In this exercise, the effective hole mass of 15 crystals that contain indium is calculated candidate by candidate with WC in GPAW, until one is found at 2.0 mₑ within 0.1 mₑ. All structures entered the calculations in the form obtained from an earlier relaxation with PBEsol. We begin from the values of band gap found in earlier calculations, which are given for each candidate in the table.

```
candidate   structure  band gap (eV)
AlGaInP3         P3m1           1.08
AlGaInAs3        Imm2           0.44
ScInO3           C2/m           2.88
AlGaInP3         Imm2           1.46
AlGaInP3           Cm           1.45
GaInP2N4O2         P1           3.08
Al2GaIn2P5         Cm           1.40
LiIn2AgTe4        I-4           0.79
ScInN2          P-3m1           0.65
In2Te5           I4/m           0.74
LiIn2AgS4         I-4           1.22
AlGaInAs3          P1           0.59
Al2InAsP2        P3m1           0.66
CsInO2       P6_3/mmc           2.12
ScGaIn2O6          R3           2.37
```

For crystals that contain indium, earlier results indicate that the effective hole mass is mostly larger where the band gap is larger. The choice of candidate is guided accordingly.

We begin with In2Te5, for which the calculation gives 0.3 mₑ. As the result is too low, we proceed to ScGaIn2O6, whose band gap of 2.37 eV is larger. The calculation gives 2.0 mₑ. The result matches the target of 2.0 mₑ within the tolerance, so this is the crystal we were looking for.